Objective: find the share of Ga replaced by Al at which the volume per atom of Ga2O3 (R-3c) reaches 8.757 Å³ within 0.070 Å³. Each run is a PET-OMat-S calculation in UPET 0.3.1. Runs are available only at the following settings: 0, 25, 50, 75 and 100 %.

Run 1, at 0 %: 10.099 Å³. First run: boundary setting, value too high. Consequently only one direction is open. The next run, with 50 %, returns 9.382 Å³.

A straight line through the last two runs reaches the target at about 94 %. The nearest available setting is 100 %, which gives 8.753 Å³. The tolerance is met. No further runs are made.